Finding the pressure that gives CS2 (rutile) a target effective electron mass

At what pressure does CS2 (rutile) reach an effective electron mass of 0.820 mₑ, to within 0.009 mₑ? To find out, we run HISS calculations in the unnamed code at several settings. We started from structures that had been relaxed with r2SCAN+rVV10. Only the following settings are available for runs: 0.5, 1, 1.5 and 2 GPa.

To begin, we calculate at 0.5 GPa. The result is 0.905 mₑ. With the first run at the end of the range already too high, every remaining candidate lies on one side. The workflow picks 1.5 GPa and obtains 0.801 mₑ. The results at 0.5 GPa and 1.5 GPa lie on either side of the target. A run at 1 GPa, between them, gives 0.845 mₑ. This search finishes without a setting inside the tolerance. The target of 0.820 mₑ sits between the results of the neighbouring settings 1 GPa and 1.5 GPa. The better of the two is 1.5 GPa, giving 0.801 mₑ, and a straight line between them meets the target at roughly 1.28 GPa.

The table below lists every run described above, in the order they were carried out.

```
pressure (GPa)  electron mass (mₑ)
0.5                          0.905
1.5                          0.801
1                            0.845
```